Question: at which biaxial strain in the (100) plane does the maximum atomic spin moment of FeCoNi (I4mm) reach 2.592 μB, within 0.005 μB? We answer this with PBE calculations in VASP. Runs can be done at -2, -1, 0, +1 and +2 % and nowhere else. Any answer has to come from one of these settings.

Run 1 is at 0 % and gives 2.614 μB.

This is too high. One run does not show which way to go, so we try -2 % next. It gives 2.569 μB.

A linear estimate from the last two points puts the target near -1.0 %. We run -1 %, the closest setting. It gives 2.589 μB.

That is within the tolerance of the target. The search ends here.